**H3CF (P2_1/c): determination of the pressure that yields a target exciton binding energy**

For H3CF (P2_1/c), the pressure is varied until the exciton binding energy comes within 0.020 eV of 3.281 eV, with each setting calculated in VASP 6.6.1 at the HSE06+BSE level. Relaxed structures from HSE06+D3 served as input for the calculations reported here. No setting other than 0, 0.5, 1 and 1.5 GPa can be used in a run.

The initial setting is 0 GPa, for which the calculation gives 3.525 eV.
Because the first run was placed at the end of the available range and its value was too high, the search is restricted to the settings on one side. The next run uses 0.5 GPa, and 3.405 eV is obtained.
From a linear estimate based on the last two results, the target is expected near 1.02 GPa. The closest setting that can be used is 1 GPa, where 3.288 eV is obtained.
The target is thereby met within the tolerance, so no further runs are made.